At which biaxial strain in the (001) plane does the strain normal to the plane of Be2Si (antifluorite) reach 1.604 %, within 0.200 %? This is answered here by calculations with SevenNet-l3i5 in SevenNet. For reference, the available settings are -1, -0.5, +0.5 and +1 %, and no others.

Starting at -0.5 %, the calculation gives 0.837 %. The value so far is too low. Since a crystal that is stretched in a plane usually gets thinner across it, the next run moves to -1 %, which gives 1.716 %. That is close enough to the target of 1.604 %, and the search stops here.